Among 9 crystals of two elements, we seek one with a maximum zone-centre phonon frequency without LO shift of 292.8 cm⁻¹ ± 20.0 cm⁻¹, computing candidates in turn with r2SCAN using the unnamed plane-wave code. Previously calculated mean nearest-neighbour distances of the candidates are given below.

```
candidate  structure  mean nearest-neighbour distance (Å)
ThO2            Pnma                               2.3351
Cr3Ge2         P-6m2                               2.3495
GeO2          rutile                               1.8772
GaN        rock salt                               2.1092
ScS        rock salt                               2.6041
SiSn            P3m1                               2.6023
Ge3N4          Fd-3m                               1.9212
Mg2Bi         P6/mmm                               3.0907
MgH2          rutile                               1.9323
```

Earlier results show that crystals of two elements with a larger mean nearest-neighbour distance mostly have a lower maximum zone-centre phonon frequency without LO shift. The selection follows this trend.

For Cr3Ge2, the first candidate, the maximum zone-centre phonon frequency without LO shift is 378.1 cm⁻¹. Since the value lies above the target, we turn to ScS, whose mean nearest-neighbour distance is larger at 2.6041 Å. It gives 316.6 cm⁻¹. Too high. A larger mean nearest-neighbour distance is needed, so Mg2Bi (mean nearest-neighbour distance 3.0907 Å) is calculated, giving 252.1 cm⁻¹. The search ends without a match. The results so far and the guiding rule place the wanted mean nearest-neighbour distance between 2.6041 Å and 3.0907 Å, but no untried candidate falls in this interval. The closest result is that of ScS, at 316.6 cm⁻¹.